The biaxial strain in the (001) plane is sought at which MgO2 (Pa-3) has a minimum optical phonon frequency of 221 cm⁻¹, to within 1 cm⁻¹. The minimum optical phonon frequency is calculated with HISS using the unnamed plane-wave code. Calculations are available only at the following settings: -4.5, -3, -1.5 and 0 %.

A first calculation at 0 % gives 233 cm⁻¹. The first run used the extreme setting at one end of the available range, and its value was already too high. Only settings on one side of it could therefore bring the value down, and the next run used -3 %, which gave 221 cm⁻¹. The deviation from the target is within the tolerance. The search therefore ends.